A value of the strain along [110] under uniaxial stress is sought for which Ba2TiSnO6 (Fm-3m) has a mean nearest-neighbour distance of 2.143 Å, within 0.002 Å. The mean nearest-neighbour distance is calculated with PET-MAD-S 1.6 using UPET. Runs are limited to the following settings: -4.5, -3, -1.5 and 0 %.

Starting at 0 %, the calculation yields 2.170 Å.

So far the value is too high. It is known that stretching a crystal usually moves its atoms apart, and the search is therefore moved to -3 %, where 2.142 Å results.

The tolerance is met, and no further runs are needed. In all, two runs were made.

Interpolation between the calculated points places exactly 2.143 Å at roughly -2.89 %.